### Tuning the volume per atom of YHSe (P-6m2) by strain along [11-20] under uniaxial stress

The strain along [11-20] under uniaxial stress is varied until the calculated volume per atom of YHSe (P-6m2) comes within 0.02 Å³ of 16.28 Å³. All runs use r2SCAN+rVV10 in VASP. No settings other than -2.4, -1.2, 0, +1.2 and +2.4 % are accessible to calculation.

Starting at +2.4 %, the calculation gives 16.76 Å³.

At this stage the result was too high. It is known that stretching a crystal usually gives it more volume. Accordingly, the search moved to +1.2 %, where the calculated value was 16.64 Å³.

A straight line through the last two runs reaches the target at about −2.4 %. The nearest available setting, −2.4 %, gives 16.28 Å³.

As this is within the tolerance of the target value, no further runs were made. The search required three runs.